We sought the strain along [0001] under uniaxial stress at which Bi7Sb (R3m) had a uniaxial stress of 0.13 GPa, within 0.02 GPa, and answered the question with MACE-MPA-0 in MACE 0.3.16. Only the settings -2, -1, +1 and +2 % were open to calculation.

Starting at +2 %, the calculation gave 0.23 GPa. The value obtained so far was too high. Since more stretching needs more tensile stress, the next run used +1 %, which gave 0.12 GPa. It fell within the tolerance, so the search stopped at this point. An interpolation between the runs placed a value of exactly 0.13 GPa at about +1.09 %.